The density of NbInC2 (P6_3mc) depends on the biaxial strain in the (11-20) plane. The aim is a value of 6.23 g/cm³, within 0.01 g/cm³. The runs use PBEsol in VASP. Calculations are available only at -1.2, 0, +1.2 and +2.4 %.

A first calculation at 0 % yields 6.31 g/cm³. A result that is too high calls for a change of setting. The change is chosen because stretching a crystal usually lowers its density. +2.4 % is taken next. It yields 6.14 g/cm³. A straight line through the last two runs reaches the target at about +1.1 %. The nearest available setting is +1.2 %. It gives 6.23 g/cm³. The tolerance is met. The search took three runs in total.

The table below lists all runs described above, in the order in which they were made.

\begin{tabular}{lr}
\hline
strain (\%) & density (g/cm³) \\
\hline
0 & 6.31 \\
2.4 & 6.14 \\
1.2 & 6.23 \\
\hline
\end{tabular}